A target band gap among crystals that contain tin

Here there are 9 crystals that contain tin, and the goal is the one whose band gap comes to 2.109 eV, within 0.040 eV. Each candidate is calculated separately with HSE06@PBE, using GPAW 26.7.0. Before any of this, the structures had been relaxed with a different method, PBEsol. To guide the choice, this is the mean atomic mass of every candidate, already known:

```
candidate              mean atomic mass (u)
ZnSnO3 (R-3)                             46
ZrSnPb2O6 (I4mm)                         72
SiSnPb2O6 (R-3)                          66
SnPbO3 (R32)                             75
Sn2P2O7 (P2_1/c)                         37
Si2Ge3SnN8 (C2)                          36
HfSi2Ge3Sn2O16 (Pmm2)                    39
Hf3SnSe8 (P-4)                          107
SnCO4 (P2)                               32
```

Among earlier results for crystals that contain tin, those with a higher mean atomic mass mostly have a smaller band gap, so that is what guides the choice here.

1. The first calculation is for ZnSnO3, and the result is 3.282 eV.
2. We're above the target, so we pick Hf3SnSe8, whose mean atomic mass of 107 u is higher. That gives 2.136 eV.

So this is the crystal we were looking for.